### Screening crystals that contain cadmium by entropy at 298 K

Among 12 crystals that contain cadmium, one with an entropy at 298 K of 50.5 J/(K·mol of atoms) within 0.8 J/(K·mol of atoms) is the goal. We compute the entropy at 298 K candidate by candidate with PBEsol in VASP.

The table below collects the volume per atom of every candidate, taken from earlier calculations.

| candidate | structure | volume per atom (Å³) |
|---|---|---|
| Mg3CdAg4 | Im-3m | 17.8 |
| GaInCdTe4 | I-4 | 32.6 |
| MgCdSe2 | R3m | 27.2 |
| HgCdTe2 | P-4m2 | 34.4 |
| ZnCd3Te4 | P-43m | 32.5 |
| MgCdO2 | P4/mmm | 11.6 |
| Cd2TeSe | Cm | 31.1 |
| CdTe | wurtzite | 34.2 |
| CdTe | zinc blende | 34.2 |
| In2CdS4 | I-4 | 25.2 |
| CdSiAsP | I2_12_12_1 | 22.3 |
| Cd3SnTe4 | P4/mmm | 27.9 |

Earlier results indicate that, within crystals that contain cadmium, the entropy at 298 K is mostly higher where the volume per atom is larger. This trend guides the selection.

A calculation for MgCdSe2, the first candidate, yields 37.8 J/(K·mol of atoms). That is too low, so the next candidate has a larger volume per atom: CdTe (wurtzite), at 34.2 Å³. It gives 47.9 J/(K·mol of atoms). The value lies below the target, and HgCdTe2, with a larger volume per atom of 34.4 Å³, comes next. The calculation yields 50.3 J/(K·mol of atoms). The search therefore ends with this crystal, after three runs.